For Si3N4 (I-43d), we search for the biaxial strain in the (111) plane that brings the volume per atom to 9.43 Å³, within 0.04 Å³. Each run uses PBEsol in VASP. The available runs use -2.4, -1.2, 0, +1.2 and +2.4 %, and nothing lies in between.

Starting at 0 %, we find 9.61 Å³. The current result is too high. Since stretching a crystal usually gives it more volume, the next run moves to -2.4 %, which gives 9.26 Å³. Drawing a straight line through the last two results, we expect the target at about -1.2 %. The closest setting we can use is -1.2 %, which yields 9.44 Å³. With this value inside the tolerance, no further run is needed.